This work finds, by PET-OMAD-S calculations with UPET 0.3.1, the pressure for which the change in volume per atom of CaC2 (I4/mmm) equals -8.593 % to within 0.400 %. The accessible settings are limited to 2, 4, 6 and 8 GPa.

Starting from 8 GPa, the result is -10.511 %. With the first run at an extreme setting falling short of the target, the search continues only toward the remaining side. At 6 GPa, the value is -8.474 %. Agreement with the target of -8.593 % is within the tolerance, which concludes the search after two runs. Exactly -8.593 % corresponds, by interpolation, to roughly 6.12 GPa.